The task is to find the biaxial strain in the (111) plane at which MgZnAl4O8 (F-43m) has a mean nearest-neighbour distance of 1.937 Å, within 0.001 Å. I use CHGNet 0.3.0 in the chgnet package for the calculations. I can only run the calculations at -0.75, 0, +0.75 and +1.5 %, so the answer must be picked from these settings.

Starting at 0 %, I obtain 1.939 Å.

The value so far is too high. Since stretching a crystal usually moves its atoms apart, I know which side to search on, and I try -0.75 % next. It gives 1.932 Å.

No setting reaches the target within the tolerance. The neighbouring settings -0.75 % and 0 % give results on either side of 1.937 Å, but neither is close enough. The closest is 0 %, with 1.939 Å. A straight line between the two results reaches 1.937 Å at about -0.21 %.